Calculations with rigid-ion Morse, run in LAMMPS, are used to find the biaxial strain in the (001) plane at which SrSnO3 (I4/mcm) has a volume per atom of 13.65 Å³ to within 0.05 Å³. The available settings are limited to -3, -1.5, 0, +1.5 and +3 %.

Starting at 0 % gives 13.38 Å³.

Current value: too low. As stretching a crystal usually gives it more volume, the search turns to +1.5 %, which returns 13.66 Å³.

The result is close enough to the target, and no further runs are needed.

Interpolation between the runs puts exactly 13.65 Å³ at about +1.45 %.